At what biaxial strain in the (110) plane is the density of KIn2PC (P4mm) equal to 4.20 g/cm³, within 0.01 g/cm³? We answer with r2SCAN runs in VASP 6.6.1. The search is restricted to -2.25, -1.5, -0.75 and 0 %, since no other settings can be run.

We begin at 0 % and obtain 4.05 g/cm³. Because stretching a crystal usually lowers its density, a result that is too low calls for −1.5 % next. It gives 4.15 g/cm³. A linear estimate gives about −2.25 %. The nearest setting that can be run is −2.25 %. It gives 4.20 g/cm³. This lies within the tolerance, so the search ends after three runs.